Which of 12 crystals of three elements has a c-axis lattice thermal conductivity at 300 K of 6.9 W/(m K), within 1.0 W/(m K)? We answer this one candidate at a time. Each calculation uses PET-OMAD-S in UPET 0.3.1.

From earlier calculations we have the following Debye temperatures.

| candidate | elastic Debye temperature (K) |
|---|---|
| Al4As3P (I-42m) | 391.10 |
| In2AsP (I-42d) | 260.41 |
| AlIn4Sb5 (R3m) | 205.25 |
| AlGa2Sb3 (I-4m2) | 249.46 |
| Sr2CaSe3 (P-3m1) | 274.71 |
| Sr2CaTe3 (P-3m1) | 218.56 |
| Cd2TeS (P-4m2) | 177.24 |
| YTlTe2 (R-3m) | 176.59 |
| GaInN2 (R3m) | 449.66 |
| CsLiTe (P4/nmm) | 137.94 |
| InAlSb2 (P-4m2) | 228.85 |
| SrMg2Sb2 (P-3m1) | 260.25 |

The choice rests on earlier results for crystals of three elements. There, a higher Debye temperature mostly comes with a higher c-axis lattice thermal conductivity at 300 K.

We start with AlGa2Sb3. The result is 24.1 W/(m K).

The result lies above the target. So we move to a lower Debye temperature. YTlTe2, with 176.59 K, gives 1.1 W/(m K).

Draw a straight line through the last two points. It meets the target near a Debye temperature of 194.97 K. AlIn4Sb5 is closest, at 205.25 K, and yields 7.0 W/(m K).

That is the crystal we wanted. The search took three runs.